**Control of the minimum direct gap of WMo3O12 (Pm) by strain along [100] under uniaxial stress**

The target is a minimum direct gap of 3.948 eV ± 0.030 eV for WMo3O12 (Pm). The required strain along [100] under uniaxial stress is found from HSE06 runs in the unnamed code. Before these calculations, each structure was relaxed with rVV10. Calculations are available only at -1, 0, +1 and +2 %.

A first calculation at 0 % yields 3.585 eV. Too low, but the trend is not yet known. A second run at -1 % yields 3.351 eV.

The last two results, joined by a straight line, meet the target near +1.6 %. At +2 %, the closest available setting, the value is 3.936 eV. The result lies within tolerance, so the search stops after three runs.

Below, each run is listed in the order in which it was made.

\begin{tabular}{lr}
\hline
strain (\%) & minimum direct gap (eV) \\
\hline
0 & 3.585 \\
-1 & 3.351 \\
2 & 3.936 \\
\hline
\end{tabular}